We want to find the strain along [001] under uniaxial stress that brings the Fermi velocity of Zr2CN (P4/mmm) to 7.92 ×10⁵ m/s, within 0.01 ×10⁵ m/s. The Fermi velocity is calculated with PBEsol, using VASP 6.6.1. Calculations can be run only at the following settings: -3, -1.5, 0, +1.5 and +3 %.

The search begins at 0 %. The result is 8.00 ×10⁵ m/s. The result is too high. To see which way to move, a second run is made at -3 %, giving 8.10 ×10⁵ m/s. A linear estimate from the last two runs puts the target at about +2.4 %. We run the nearest available setting, +3 %, and get 7.92 ×10⁵ m/s. With this result inside the tolerance, the search for 7.92 ×10⁵ m/s is complete after three runs.

A complete record of the runs, kept in the order in which they were made, is given below.

| strain (%) | mean Fermi velocity (×10⁵ m/s) |
|---|---|
| 0 | 8.00 |
| -3 | 8.10 |
| 3 | 7.92 |